## Screening crystals of three elements by minimum direct gap

Among 11 crystals of three elements, we look for a minimum direct gap of 1.309 eV with a tolerance of 0.100 eV. The minimum direct gap of each candidate is calculated with rVV10 in Quantum ESPRESSO 7.5, one at a time. Before these calculations, the structures had been relaxed with PBEsol, which is a different method. For every candidate, the mean atomic mass is already known. It is listed in the table below.

| candidate | mean atomic mass (u) |
|---|---|
| ZnCdTe2 (R3m) | 108.2 |
| LaCuS2 (P2_1/c) | 66.6 |
| Be4Te3Se (P-4m2) | 62.2 |
| Sr3ReH7 (P6_3/mmc) | 41.5 |
| KBrO3 (R3m) | 33.4 |
| SiGeO4 (P2_1) | 27.5 |
| Zn4Te3Se (P-4m2) | 90.4 |
| SrTiO3 (Amm2) | 36.7 |
| CaTiO3 (Amm2) | 27.2 |
| LaYO3 (P-3m1) | 55.2 |
| CsLaTe2 (R-3m) | 131.8 |

To decide which candidate to try, we use what is known about crystals of three elements. Earlier results show that those with a higher mean atomic mass mostly have a smaller minimum direct gap.

Candidate 1 is KBrO3, with a calculated minimum direct gap of 3.560 eV.

The result is above the target. The next choice is a crystal with a higher mean atomic mass: Zn4Te3Se, at 90.4 u. It gives 0.977 eV.

To raise the result, we choose a lower mean atomic mass. The candidate LaCuS2 (66.6 u) gives 1.258 eV.

This crystal meets the target of 1.309 eV within the tolerance. The search ends here, after three runs.